## Finding the thickness of a hydrogen-capped film with (10-10) faces that gives SiGe (wurtzite) a target ionisation energy

We want the ionisation energy of SiGe (wurtzite) to come to 4.732 eV, give or take 0.010 eV, and we look for the thickness of a hydrogen-capped film with (10-10) faces that does this. Each run is an HSE06@PBE calculation in GPAW. Before these calculations, the structures had been relaxed with r2SCAN, which is not the method used for the values here. We can only run the calculation at the following settings: 6.8, 10.1, 13.5 and 16.9 Å.

The first run, at 6.8 Å, gives 4.888 eV. With the first run at one end of the range giving too high a value, the search can only continue toward the other end. The next step is 10.1 Å, which yields 4.726 eV. This matches the target of 4.732 eV within the tolerance, so the search stops after two runs.